PBE calculations in VASP 6.6.1 are used to find the biaxial strain in the (0001) plane at which the volume per atom of SrCaNCl (R3m) equals 21.4 Å³ to within 0.1 Å³. Runs are available at 0, +1.2, +2.4 and +3.6 % and at no other settings.

A first calculation at +1.2 % returns 21.8 Å³. The value obtained so far is too high. Since stretching a crystal usually gives it more volume, the next run uses 0 %, which gives 21.4 Å³. The result is close enough to the target of 21.4 Å³, and no further runs are needed.